## HgRu2Si (P4/mmm) and its volume per atom: a scan of strain along [110] under uniaxial stress

To find the strain along [110] under uniaxial stress giving HgRu2Si (P4/mmm) a volume per atom of 14.58 Å³ (tolerance 0.01 Å³), a series of PET-MAD-S 1.6 calculations was carried out in UPET 0.3.1. Results can only be obtained for -2.4, -1.2, 0, +1.2 and +2.4 %.

The search begins at −2.4 %, which gives 14.49 Å³. At this stage the result is too low. It is known that stretching a crystal usually gives it more volume, so the search moved to 0 %, which gave 14.57 Å³. The target is met at 0 %, where the value is 14.57 Å³. The search took two runs.